We want the volume per atom of ZrGeO4 (I4_1/a) to be 10.691 Å³, within 0.030 Å³. The question is which biaxial strain in the (110) plane gives this. Calculations with PET-MAD-S 1.6 in UPET answer it. Calculations are available only at -1.2, 0, +1.2 and +2.4 %.

First, a run at -1.2 %. This gives 10.319 Å³. We have a value that is too low. It is known that stretching a crystal usually gives it more volume. This points to 0 % as the next setting. That run gives 10.463 Å³.

A linear estimate from the last two runs gives about +1.9 %. The nearest available setting is +2.4 %. There we get 10.776 Å³. Fit a straight line to the last two points. The target falls at about +1.7 %. So the next run is at +1.2 %. It gives 10.618 Å³. The search ends without a match. The results for +1.2 % and +2.4 % lie on either side of 10.691 Å³. Both miss the tolerance. We report +1.2 %, which comes closest with 10.618 Å³. Drawing a straight line between the two results gives about +1.8 % for the target.